Finding the share of S replaced by Se that gives PbS (rock salt) the wanted lattice parameter a

I want to find the share of S replaced by Se at which PbS (rock salt) has a lattice parameter a of 5.94 Å, to within 0.01 Å. The runs use LDA in GPAW. Runs are possible only at the following settings: 0, 25, 50, 75 and 100 %.

The run at 0 % comes out at 5.84 Å. The starting point was the extreme setting, and the value it produced was too low. Because no setting lies further out, the remaining candidates are all on one side. Running 25 % gives 5.89 Å. Linearly, the last two runs point to about 50 %. The run at 50 %, as close as the settings allow, gives 5.94 Å. That is close enough to the target of 5.94 Å, and the search stops after three runs.